Using PBEsol in Quantum ESPRESSO 7.5, we will search for the biaxial strain in the (0001) plane at which the density of states near the Fermi level of RhRu9 (P-6m2) comes to 0.78 states/eV per atom, allowing a deviation of 0.01 states/eV per atom. In this tutorial, the only settings we can run are -2.4, -1.2, 0, +1.2 and +2.4 %.

At 0 %, the first run comes out at 0.83 states/eV per atom.

Too high so far. One run is not enough to tell the direction, so the next calculation is at −2.4 %, giving 0.78 states/eV per atom. Here the result matches the target of 0.78 states/eV per atom within the tolerance, and the search ends.